Matching a target mean nearest-neighbour distance across crystals that contain bromine

This search asks which of 16 crystals that contain bromine has a mean nearest-neighbour distance of 2.619 Å, within 0.030 Å. We calculate the mean nearest-neighbour distance with PET-OMat-S in UPET, one candidate at a time.

Below, we list the mean atomic mass that is already known for each candidate.

| candidate | structure | mean atomic mass (u) |
|---|---|---|
| Cs2CdPbBr2Cl4 | P4/mmm | 88.7 |
| CsSnIBrCl | Pmmm | 98.8 |
| LiH2BrO | Cmcm | 21.0 |
| Li5BrCl4 | R-3m | 25.6 |
| CsCaBr3 | P6_3/mmc | 82.5 |
| CsSnBr3 | cubic perovskite | 98.3 |
| YBiSbBrO4 | I4/mmm | 70.4 |
| KNaBr3 | R-3c | 60.4 |
| CsKPdBr4 | Pmmm | 85.4 |
| K2BrCl | P4/mmm | 48.4 |
| Cs3Sb2Br9 | P-3m1 | 97.2 |
| Na3BrCl2 | I4/mmm | 36.6 |
| MgCuAsBr | P4/mmm | 60.7 |
| Na3AuBr4 | I4/mmm | 73.2 |
| CsRbBr8 | Pc | 85.8 |
| NaTiBrN | R3m | 41.2 |

Earlier results for crystals that contain bromine show that those with a higher mean atomic mass mostly have a larger mean nearest-neighbour distance. This guides the choice among the candidates.

Na3BrCl2 comes first and gives a mean nearest-neighbour distance of 2.841 Å. To bring the value down, the next candidate is Li5BrCl4, with a lower mean atomic mass of 25.6 u. It gives 2.601 Å. The result falls within the tolerance of the target, so this crystal is the one sought, found after two runs.